### Target mean nearest-neighbour distance of ZnO (wurtzite): scan over biaxial strain in the (10-10) plane

Calculations with r2SCAN in VASP 6.6.1 were used to find the biaxial strain in the (10-10) plane giving ZnO (wurtzite) a mean nearest-neighbour distance of 1.9720 Å, within 0.0009 Å. The set of settings was fixed in advance at -0.8, 0, +0.8 and +1.6 %, so runs could be made at these values only.

The run at 0 % came first and gave 1.9749 Å.

So far the value had been too high. It is known that stretching a crystal usually moves its atoms apart. On that basis −0.8 % was chosen next, and it gave 1.9703 Å. The search ended without a match. The settings −0.8 % and 0 % are neighbours, and their results bracketed 1.9720 Å, yet both fell outside the tolerance. The nearest was −0.8 %, at 1.9703 Å. Linear interpolation between them placed the target at about −0.50 %.